I wanted one of 14 crystals of space group P-6m2 with a volume per atom of 18.08 Å³, within 0.50 Å³. The candidates were calculated one by one with r2SCAN+rVV10 in VASP.

Here are the candidates with their known mean atomic mass:

| candidate | mean atomic mass (u) |
|---|---|
| BSb | 66.28 |
| CuAgSi4N6 | 30.65 |
| WMoO4 | 57.30 |
| TaWS4 | 82.17 |
| SnPbSeS | 109.24 |
| SiSnC2 | 42.70 |
| MoTeSe | 100.84 |
| VSnSe2S2 | 65.29 |
| TaW3Se8 | 113.69 |
| BP | 20.89 |
| BAs | 42.87 |
| Mo3SnSe8 | 86.53 |
| BeAg2SiC2 | 46.14 |
| TiNb | 70.39 |

Looking at earlier results for crystals of space group P-6m2, those with a higher mean atomic mass tend to have a larger volume per atom. I used that to pick candidates.

Starting with BSb, the calculated volume per atom is 23.26 Å³. That's above the target. Next is BAs, whose mean atomic mass is lower at 42.87 u, and it gives 18.57 Å³. It's within the tolerance, so this is the one. Total: two runs.